### Screening crystals that contain silicon by maximum zone-centre phonon frequency without LO shift

We search 13 crystals that contain silicon for a maximum zone-centre phonon frequency without LO shift of 261 cm⁻¹, with a tolerance of 20 cm⁻¹. Candidates are calculated one by one using PBEsol in the unnamed plane-wave code.

Known values of the mean nearest-neighbour distance from earlier calculations are given for all candidates in the table below.

```
candidate	mean nearest-neighbour distance (Å)
Pd2Ru2SiGe (P-6m2)	2.50
Ag2SiTe3 (Cmc2_1)	2.58
Ti2MoSi4Ge2 (C222)	2.54
SiGeSnN4 (Cm)	1.90
Si14SnPb (P-42m)	2.40
Y2Al3SiSn (Cm)	2.73
Ca2Si (Pnma)	3.00
HfPtSi (Pnma)	2.55
Pt5Si3Ge2 (P4/mmm)	2.60
ZrTiSi (P-62m)	2.65
CoNi3Si2Ge2 (Pm)	2.29
VSiC2 (P6_3mc)	1.90
VMoSi4 (Cmmm)	2.56
```

For crystals that contain silicon, earlier results link a larger mean nearest-neighbour distance to a lower maximum zone-centre phonon frequency without LO shift in most cases. The choice of candidates follows this rule. For VSiC2, the first candidate, the calculation gives 769 cm⁻¹. The result exceeds the target. We pick a crystal with a larger mean nearest-neighbour distance, Y2Al3SiSn at 2.73 Å, and obtain 328 cm⁻¹. Since the value is above the target, the next choice is Ca2Si, whose mean nearest-neighbour distance is larger at 3.00 Å. The result is 263 cm⁻¹. The result matches the target of 261 cm⁻¹, so this is the crystal sought. The search ends after three runs.